**Finding the pressure that sets the lattice parameter a of I (I4/mmm)**

Here the pressure is varied until the lattice parameter a of I (I4/mmm) lies within 0.01 Å of 3.21 Å. Every run uses r2SCAN+D3(BJ) and the program VASP. The calculations can be carried out only at the following settings: 0, 2, 4 and 6 GPa.

Starting at 2 GPa, the result is 3.17 Å. As the current value is too low and pressure usually shortens the lattice parameters, the search moves to 0 GPa. This gives 3.21 Å. The value is now close enough to 3.21 Å, and no further runs are needed.